The aim was to find, among 10 crystals that contain zinc, one whose shear modulus is 76 GPa to within 2 GPa. I used PBEsol+D3(BJ) in GPAW and calculated one candidate at a time.

The table below lists the volume per atom of each candidate, taken from earlier calculations.

| candidate | structure | volume per atom (Å³) |
|---|---|---|
| ZnCd3Se4 | P-43m | 25.663 |
| ZnTe | zinc blende | 26.808 |
| ZnO | zinc blende | 11.577 |
| ZnS | zinc blende | 18.717 |
| ZnSe | zinc blende | 21.692 |
| ZnCd3Te4 | P-43m | 31.064 |
| MgZnO2 | P4/mmm | 9.335 |
| Zn4SeS3 | P-43m | 19.413 |
| ZnO | rock salt | 9.506 |
| MgZnSe2 | P-6m2 | 22.345 |

I relied on a trend seen in earlier results for crystals that contain zinc: where the volume per atom is larger, the shear modulus mostly falls. A first run for Zn4SeS3 gives 33 GPa. Too low, so I looked for a smaller volume per atom and took MgZnO2 (9.335 Å³). The result is 105 GPa. A straight line through the last two results puts the target at a volume per atom of about 13.394 Å³. Of the remaining candidates, ZnO (zinc blende) comes nearest, at 11.577 Å³. It gives 37 GPa. The linear estimate from the last two results is a volume per atom of about 10.291 Å³. Among the remaining crystals, ZnO (rock salt) with 9.506 Å³ is nearest, and its result is 77 GPa. So this is the crystal that the search was meant to find, reached after four runs.